The task is to pick, from 11 crystals that contain copper, a crystal whose density is 8.64 g/cm³, within 0.10 g/cm³. The density is computed with LDA in Quantum ESPRESSO, one candidate after another. Each candidate's mean atomic mass is known beforehand and shown below.

| candidate | structure | mean atomic mass (u) |
|---|---|---|
| LaCu5 | P6/mmm | 76.11 |
| Cr2Cu6BrClO8 | P4mm | 40.48 |
| YCu5 | P6/mmm | 67.77 |
| CuSe | P6_3/mmc | 71.26 |
| SrCaCu4Si4 | Cmmm | 49.42 |
| CuBr | rock salt | 71.72 |
| TlCu4S3 | P4/mmm | 69.34 |
| Ti3AlCu2 | Pmmn | 49.61 |
| SrLaCu4Si4 | Cmmm | 59.31 |
| MgZnCu | Imma | 51.08 |
| CaCu5 | P6/mmm | 59.63 |

Earlier results for crystals that contain copper suggest that a higher mean atomic mass usually goes with a higher density, and we use that to guide the choice.

First up is SrCaCu4Si4, and its density is 5.22 g/cm³.

This is too low. Going to a higher mean atomic mass leads to LaCu5, at 76.11 u, which gives 8.66 g/cm³.

So this is the one, and the search ends after two runs.